### Finding a crystal with a given formation energy among crystals that contain copper

The candidates are 15 crystals that contain copper. The goal is a formation energy of -2.257 eV/atom, within 0.090 eV/atom. We calculate the formation energy of one candidate after another, with PBE+U in VASP 6.6.1. Known values of the mean atomic mass for all candidates:

\begin{tabular}{lrr}
\hline
candidate & structure & mean atomic mass (u) \\
\hline
SrCrCuF6 & P-31c & 35.24 \\
CdFeCuF6 & P-31c & 38.42 \\
EuZn2Cu9 & P6\_3/mmc & 71.22 \\
LiMnCuO2 & Pnma & 31.48 \\
MgNi4Cu3O8 & R-3m & 36.11 \\
BaGdCuSe3 & Cmcm & 99.17 \\
NdMn5Cu2O12 & Immm & 36.90 \\
EuZn4Cu & Cmmm & 79.50 \\
FeCuF4 & Pbcn & 32.56 \\
Cs3MnCuO4 & Cmcm & 64.58 \\
GdCu10P4 & C2/m & 61.11 \\
Li2FeCu4O4 & P4\_2/nmc & 35.26 \\
Eu2Cu3As2P2 & Ibam & 78.48 \\
GdAl6Cu6 & Immm & 53.88 \\
Co2CuAgF6 & P2\_1/m & 40.33 \\
\hline
\end{tabular}

Earlier results for crystals that contain copper help here. In these, the formation energy is mostly higher when the mean atomic mass is higher.

1. First candidate: Li2FeCu4O4. Result: -1.064 eV/atom.
2. Above the target. The next candidate, FeCuF4, has a lower mean atomic mass of 32.56 u. It gives -2.180 eV/atom.

The result meets -2.257 eV/atom. This is the crystal we sought, found after two runs.